**Finding the right biaxial strain in the (001) plane for a chosen strain normal to the plane in VWO4 (Cmmm)**

At which biaxial strain in the (001) plane does the strain normal to the plane of VWO4 (Cmmm) reach −1.403 %, within 0.200 %? Calculations with LDA in Quantum ESPRESSO can answer this. Runs were possible at a fixed set of settings only. These were -2, -1, +1 and +2 %.

We start at −2 %. The result is 1.905 %. It is known that a crystal that is stretched in a plane usually gets thinner across it. With the value too high, the search turns to −1 %. The result there is 0.877 %.

Draw a straight line through the last two points. It reaches the target near +1.2 %. At +1 %, the nearest option, the result is −0.790 %. Fitting a straight line to the last two runs gives about +1.7 %. So the next run is at +2 %. It gives −1.496 %. This is close enough to the target of −1.403 %. The search stops after four runs.